In search of the right biaxial strain in the (0001) plane: the mean nearest-neighbour distance of Ag2PbAsI (P3m1)

The aim here is to find the biaxial strain in the (0001) plane at which Ag2PbAsI (P3m1) attains a mean nearest-neighbour distance of 2.7177 Å, to within 0.0005 Å. The answer comes from calculations with PBEsol, run in VASP 6.6.1. Within this study, a crystal can be computed at -1.5, -0.75, 0, +0.75 and +1.5 % only.

At 0 %, the starting point, the calculation returns 2.7167 Å. It is well established that stretching a crystal usually moves its atoms apart. As the current result was too low, the setting +1.5 % was the sensible next choice, and it returned 2.7224 Å. The results at 0 % and +1.5 % bracket the target. A run at +0.75 %, which lies between them, yields 2.7193 Å. This search finds no suitable setting. The results for the neighbouring settings 0 % and +0.75 % enclose 2.7177 Å, though neither comes within the tolerance. The nearer result belongs to 0 %, at 2.7167 Å, and a linear interpolation between the pair meets the target at about +0.29 %.